The share of S replaced by Se is sought at which YS (rock salt) has a mean nearest-neighbour distance of 2.78 Å within 0.01 Å. Each run is a PET-OMAD-S calculation in UPET. The choice of setting is restricted to 0, 25, 50, 75 and 100 %.

At 100 %, the first result is 2.84 Å. Since the first run, at an extreme setting, came out too high, only the settings on one side remain. Setting 50 % follows and gives 2.79 Å. The result is within the tolerance, so the search stops here, after two runs.